## Screening of aluminium vacancies for a target defect formation energy

Which of 13 aluminium vacancies has a defect formation energy of 2.2 eV, within 0.3 eV? The defect formation energy is calculated with r2SCAN in VASP 6.6.1, one candidate at a time.

The maximum shift of a host atom of each candidate is known from earlier calculations and is listed in the following table.

| candidate | crystal structure | defect | max. shift of a host atom (Å) |
|---|---|---|---|
| AlBN2 | R3m | Al vacancy, cell of 27 atoms | 0.160 |
| Al3InC3 | P-6m2 | Al vacancy (4-fold site), cell of 27 atoms | 1.116 |
| Al4Ga2As3P3 | Pm | Al vacancy (site 2 of 4), cell of 23 atoms | 0.157 |
| TaAl10W | P312 | Al vacancy (site 1 of 5), cell of 35 atoms | 0.060 |
| Al3In2P5 | R3m | Al vacancy (site 2 of 3), cell of 29 atoms | 0.157 |
| Ta3Al5 | P4/mmm | Al vacancy (next to 8 Al and 4 Ta), cell of 31 atoms | 0.058 |
| GaAlP2 | Cm | Al vacancy (site 3 of 3), cell of 35 atoms | 0.070 |
| Al3GaO6 | R3 | Al vacancy (site 1 of 3), cell of 39 atoms | 0.372 |
| Al2AsP | R3m | Al vacancy (next to 1 As and 3 P), cell of 27 atoms | 0.185 |
| Al2RhIr | P4/mmm | Al vacancy, cell of 31 atoms | 0.068 |
| La3Al11 | Immm | Al vacancy (12-fold site), cell of 27 atoms | 0.082 |
| V2AlC | P6_3/mmc | Al vacancy, cell of 31 atoms | 0.070 |
| Al4InN5 | R-3m | Al vacancy (site 2 of 2), cell of 39 atoms | 0.090 |

Earlier results for aluminium vacancies show that a larger maximum shift of a host atom mostly goes with a higher defect formation energy. This is used to guide the choice of candidates. Starting with the Al vacancy in V2AlC, the result is 3.2 eV. Too high a value calls for a smaller maximum shift of a host atom, and the Al vacancy in TaAl10W, with 0.060 Å, is calculated next, yielding 2.3 eV. The target, 2.2 eV, is met by this crystal, which is therefore the one sought.